## How the shear strain between [100] and [010] is chosen to give Ta4C3N (Fmm2) a wanted mean nearest-neighbour distance

The task is to find the shear strain between [100] and [010] at which Ta4C3N (Fmm2) has a mean nearest-neighbour distance of 2.2222 Å, within 0.0010 Å. For this, calculations are made with MACE-MPA-0 in MACE. It should be kept in mind that runs are possible at 0, +1.12, +2.25 and +3.38 % and at no other settings.

At 0 %, the first run gives 2.2378 Å.

The first run was made at an end of the range, and the value obtained was too high. Only the settings on one side therefore remain, so +1.12 % is tried next. It gives 2.2306 Å.

By a linear estimate through the last two points, about +2.4 % would be needed. The run is therefore made at +2.25 %, the nearest available setting, and gives 2.2228 Å.

The result is close enough to the target, 2.2222 Å, and no further runs are needed. In total, three runs were made.